### Finding the biaxial strain in the (001) plane that gives CuAg11Sn4 (Pmm2) a chosen volume per atom

Here the volume per atom of CuAg11Sn4 (Pmm2) should come out at 18.33 Å³, within 0.03 Å³. The unknown is the biaxial strain in the (001) plane. We search for it with PET-MAD-S 1.6 runs in UPET. We can only run the calculations at -2.4, -1.2, 0, +1.2 and +2.4 %.

The first run is at +2.4 %. It gives 18.79 Å³. So far the value is too high. Since stretching a crystal usually gives it more volume, the search moves to 0 %. The result is 18.48 Å³.

From the last two runs, a linear estimate gives roughly −1.2 %. The closest setting we can use is −1.2 %. There the value is 18.32 Å³. The target is met, so the search finishes.